Calculations with r2SCAN+D3(BJ) in GPAW were used to find the biaxial strain in the (0001) plane giving TiSe2 (P6_3mc) a volume per atom of 22.126 Å³, within 0.050 Å³. The set of settings was fixed in advance at -3, -2, -1 and 0 %, so runs could be made at these values only.

The first run, at -3 %, gave 21.151 Å³. The value so far was too low. Since stretching a crystal usually gives it more volume, the next run used -1 %, which gave 21.776 Å³. From the last two runs, a linear estimate pointed to about +0.1 %. At 0 %, the nearest setting available, the result was 22.100 Å³. This was within the tolerance, and the search ended after three runs.